The question here is which of 13 crystals that contain tin has a Young's modulus of 222.55 GPa, within 2.00 GPa. The Young's modulus is calculated with LDA in CP2K 2026.2, one candidate at a time. The following table gives the formation energy of the candidates, as found in earlier calculations.

```
candidate,formation energy (eV/atom)
Sn7TeSe6 (C2/m),-0.3582
TiSnSe2S2 (C2/m),-0.8015
Sn3Se2S (Immm),-0.4103
GeSn3 (P2/m),0.0498
Ge3SnTe4 (C2/m),-0.0959
SnPb3Te3Se (P4/mmm),-0.3588
HgSnTeSe (Pm),-0.2110
TiSnSe2S2 (P2/m),-0.8123
Si5Ge3Sn2 (R3m),0.1104
SnSeS (P-3m1),-0.4000
Si4GeSnC2 (I-4),0.2431
CdSnO2 (I4mm),-1.2822
GeSn (zinc blende),0.0439
```

Since earlier results for crystals that contain tin show that a higher formation energy mostly goes with a higher Young's modulus, this trend serves as a guide in the search. For GeSn, the first candidate, the result is 90.89 GPa. The result is too low. Following the rule of thumb, we pick Si4GeSnC2, which has a higher formation energy of 0.2431 eV/atom, and obtain 221.40 GPa. This is the crystal that was sought, so the search ends here.